For Si5Ge2C3 (I-4m2), the strain along [001] under uniaxial stress is sought at which the volume per atom comes to 13.907 Å³ (within 0.007 Å³). Calculations with PBEsol in VASP 6.6.1 were used for this. Runs can only be performed at the following settings: 0, +1.2, +2.4 and +3.6 %.

Starting at 0 %, the result is 13.768 Å³. The value so far is too low. Since stretching a crystal usually gives it more volume, the next run uses +1.2 %, which gives 13.812 Å³.

A straight line through the last two runs reaches the target at about +3.8 %. The nearest available setting is +3.6 %, which gives 13.906 Å³. With this, the tolerance is satisfied and the search was stopped.